**Picking, from crystals of three elements, a crystal with a chosen minimum direct gap**

The task is to find, among 13 crystals of three elements, a crystal whose minimum direct gap is 1.843 eV within 0.200 eV. Each candidate is computed in turn with PBEsol in VASP.

Before starting, we collect the formation energy of each candidate from earlier calculations in a table.

| candidate | formation energy (eV/atom) |
|---|---|
| NaIrS2 (P-3m1) | −0.7405 |
| BPS4 (I-4) | −0.3258 |
| InB5N6 (Cm) | −0.8144 |
| AlGaS3 (Pmn2_1) | −0.7472 |
| CaMgO2 (R-3m) | −2.8653 |
| Li2PtCl6 (Fm-3m) | −0.9670 |
| ZrSiO4 (C2/m) | −3.0746 |
| RbSnAs (P6_3mc) | −0.3786 |
| CuAgBr2 (R3m) | −0.3428 |
| CaAs2O6 (P-31m) | −1.8979 |
| Ba3Te2Se (P-6m2) | −1.7832 |
| Ge7Se4S3 (R3m) | −0.2552 |
| BaPO3 (P2_1/c) | −2.7553 |

For crystals of three elements, a higher formation energy mostly goes with a smaller minimum direct gap, as earlier results show. We use this to choose.

1. Starting with Ge7Se4S3, the calculation gives a minimum direct gap of 0.296 eV.
2. As the value falls short of the target, the next candidate should have a lower formation energy. This is Li2PtCl6, at −0.9670 eV/atom, which gives 1.488 eV.
3. To bring the value up, the next candidate has a lower formation energy: Ba3Te2Se (−1.7832 eV/atom). It returns 1.960 eV.

With this crystal the search ends after three runs.